**Finding the strain along [001] under uniaxial stress that gives GaSb (zinc blende) the wanted uniaxial stress**

The aim is to find the strain along [001] under uniaxial stress at which GaSb (zinc blende) reaches a uniaxial stress of 0.88 GPa, to within 0.09 GPa. We use PBEsol calculations, run in VASP 6.6.1. The settings we can compute are limited to -1.6, -0.8, +0.8 and +1.6 %.

To begin with, we calculate at -0.8 % and get -0.43 GPa. With the value too low at this point, the physics helps: more stretching needs more tensile stress. Following that, the next setting is +1.6 %, which gave 0.92 GPa. That is inside the tolerance for a target of 0.88 GPa, so we stop after two runs. To hit 0.88 GPa exactly, interpolation between the runs points to about +1.529 %.